The density of TiS2 (CdI2 type) depends on the biaxial strain in the (0001) plane. Using PBE+D3(BJ) in GPAW, we search for the setting that brings it to 3.299 g/cm³, within 0.010 g/cm³. The setup permits calculations at -1.5, 0, +1.5 and +3 %, and no other values can be chosen.

At 0 %, the calculation yields 3.457 g/cm³. It is known that stretching a crystal usually lowers its density. With the present value too high, the search therefore continues with +3 %, and the result is 3.297 g/cm³. With this value the target of 3.299 g/cm³ is met within the tolerance, and the search is finished. An interpolation between the runs places the exact value of 3.299 g/cm³ at about +2.96 %.